# Searching over biaxial strain in the (001) plane for a target volume per atom in CoNi3Si8 (Pmmm)

Our question: at what biaxial strain in the (001) plane does the volume per atom of CoNi3Si8 (Pmmm) reach 12.58 Å³, within 0.03 Å³? We answer it with PET-MAD-S 1.6 calculations in UPET. The answer must come from the settings we can actually run. Those are -2, -1, 0, +1 and +2 %, and only those.

First try: 0 %. This gives 12.73 Å³. We are too high at the moment. Recall that stretching a crystal usually gives it more volume. This points us to −1 %, which gives 12.56 Å³. This is within the tolerance, and the search ends. In total we made two runs. For the exact target of 12.58 Å³, interpolation between the runs gives about −0.88 %.